**Matching a target minimum direct gap in Mg3CdO4 (Pm-3m) by varying the biaxial strain in the (001) plane**

The biaxial strain in the (001) plane is sought at which the minimum direct gap of Mg3CdO4 (Pm-3m) reaches 3.180 eV, within 0.020 eV. This is answered by calculations with PBEsol in FLEUR MaX-R8.1. Runs are possible only at -2, -1, 0, +1 and +2 %.

At 0 %, a first value of 3.041 eV is obtained.

Too low a value is obtained. One run does not show the direction. A second run is therefore made at +2 %, with 2.814 eV.

By a linear estimate, about -1.2 % is needed. This is rounded to -1 %. There, 3.110 eV is obtained.

The target is placed at about -1.7 % by a straight line through the last two runs. The run at -2 %, the nearest setting, gives 3.183 eV.

The result is close enough to 3.180 eV, and the search is complete.